We want to find, among 11 crystals of space group Pm that contain sulfur, one with a mean nearest-neighbour distance of 2.3375 Å, give or take 0.0100 Å. Candidates are calculated one after another with PBE+D3(BJ) in VASP 6.6.1.

For every candidate, the mean atomic mass is known in advance and is listed below.

| candidate | mean atomic mass (u) |
|---|---|
| ReW2MoS8 | 76 |
| Ga4Se3S | 68 |
| ZrHfS6 | 58 |
| GeSn3Se3S5 | 69 |
| ZrTaTe3S | 115 |
| Re4Te3SeS4 | 111 |
| Re4Te3S5 | 107 |
| WMo3Te2S6 | 77 |
| Nb2Mo2Te3Se2S3 | 85 |
| SbAsSeSI2 | 94 |
| GeSnTe2S2 | 85 |

Among crystals of space group Pm that contain sulfur, a higher mean atomic mass has mostly gone with a larger mean nearest-neighbour distance in earlier results. We use this to choose the next candidate.

1. The first candidate is ReW2MoS8, and its mean nearest-neighbour distance comes out as 2.4016 Å.
2. Too high, then, so we look for a lower mean atomic mass and pick Ga4Se3S (68 u). The result is 2.4231 Å.
3. For Ga4Se3S, the result moves away from the target, which the rule of thumb did not lead us to expect. Other factors besides the mean atomic mass must play a part, so the search goes on. Since the value is too high, a crystal with a lower mean atomic mass comes next. That is ZrHfS6, at 58 u, and it yields 2.3347 Å.

This crystal is the one sought, which ends the search after three runs.